On the pressure required for a given band gap of MgO (P6_3/mmc)

I searched for the pressure that gives MgO (P6_3/mmc) a band gap of 3.63 eV, accepting a deviation of 0.02 eV. All runs used LDA with VASP. Runs are possible at 0, 4, 8, 12 and 16 GPa and at no other settings.

At 16 GPa, the calculation gives 3.96 eV. An extreme setting was used first, and the value it produced is too high. The remaining options are all on one side, so the next run is at 8 GPa, with the result 3.74 eV. A straight line through the last two runs reaches the target at about 4.0 GPa. The nearest available setting is 4 GPa, which gave 3.62 eV. This agrees with 3.63 eV within the tolerance, so no further runs are needed.